To find the thickness of a film with (001) faces at which Al2Ni (Immm) has a density of states near the Fermi level of 0.765 states/eV per atom, within 0.010 states/eV per atom, a series of PBE calculations was run in VASP. Only the settings 4, 8, 12 and 16 Å were available for the runs.

At 8 Å, the first calculation gives a value of 0.558 states/eV per atom. The result falls short of the target, and one run is not enough to tell which way to go. At 12 Å, the second run yields 0.509 states/eV per atom.

The last step took the value further from the target, so 4 Å, on the other side, is tried next, with a result of 0.771 states/eV per atom. The value is close enough to the target, and the search ends after three runs.

The runs discussed above are summarized below, listed in the sequence in which they were made.

| thickness (Å) | DOS within 0.2 eV of the Fermi level (states/eV per atom) |
|---|---|
| 8 | 0.558 |
| 12 | 0.509 |
| 4 | 0.771 |